Goal: find among 9 crystals of three elements a crystal whose minimum direct gap is 3.05 eV, within 0.09 eV. Each candidate was calculated separately with PBEsol+U in the unnamed plane-wave code. Earlier calculations had given the mean nearest-neighbour distance for every candidate, as shown in the following table.

| candidate | mean nearest-neighbour distance (Å) |
|---|---|
| ZnCdSe2 (R3m) | 2.493 |
| LiScO2 (P6_3/mmc) | 1.851 |
| CuScO2 (R-3m) | 1.906 |
| MgZnSe2 (P3m1) | 2.477 |
| HfTiO4 (P-4m2) | 1.985 |
| HfTiO4 (I4_1/a) | 1.899 |
| ZrTi3O8 (C222) | 1.946 |
| ScAuO2 (P6_3/mmc) | 2.048 |
| TiSiO4 (F-43m) | 1.654 |

The choice followed earlier results for crystals of three elements, in which a larger mean nearest-neighbour distance was mostly accompanied by a smaller minimum direct gap.

The search began with HfTiO4 (I4_1/a). Its minimum direct gap was 3.61 eV. Too high. The next candidate, ScAuO2, had a larger mean nearest-neighbour distance of 2.048 Å and came out at 1.90 eV. A linear estimate gave about 1.948 Å for the mean nearest-neighbour distance. The closest candidate left was ZrTi3O8, with 1.946 Å, and it came out at 2.58 eV. Since the result was too low, we chose CuScO2, with a smaller mean nearest-neighbour distance (1.906 Å). Its result was 3.07 eV. The result was within the tolerance, and the search ended with this crystal.